The task is to find, among 12 crystals of space group P3m1, a crystal whose mean nearest-neighbour distance is 2.02 Å, allowing a deviation of 0.03 Å. We calculate the candidates one after another with r2SCAN+rVV10 in the unnamed code. The table below gives the mean atomic mass of each candidate, which is known in advance.

| candidate | mean atomic mass (u) |
|---|---|
| PbI2 | 154 |
| Sc4InBAs6 | 63 |
| GaInSb2 | 107 |
| Zn5CdS6 | 53 |
| Zn5CdSe6 | 76 |
| Al3B5P2N6 | 18 |
| MgZn2Te3 | 90 |
| MgZrGe2O5 | 38 |
| Zn5CdTe6 | 100 |
| W2MoO6 | 62 |
| Ge7Sn | 78 |
| AlBTeC | 44 |

Among crystals of space group P3m1, a higher mean atomic mass has mostly gone together with a larger mean nearest-neighbour distance in earlier results. This helps us decide which candidate to try next. For the first run we choose GaInSb2, and obtain 2.70 Å. The result lies above the target. We therefore turn to AlBTeC, which has a lower mean atomic mass of 44 u, and obtain 2.16 Å. We are above the target, so we look for a lower mean atomic mass. The choice falls on MgZrGe2O5, with 38 u, which gives 2.02 Å. The result for MgZrGe2O5, 2.02 Å, is close enough to the target of 2.02 Å. In total, three runs were needed.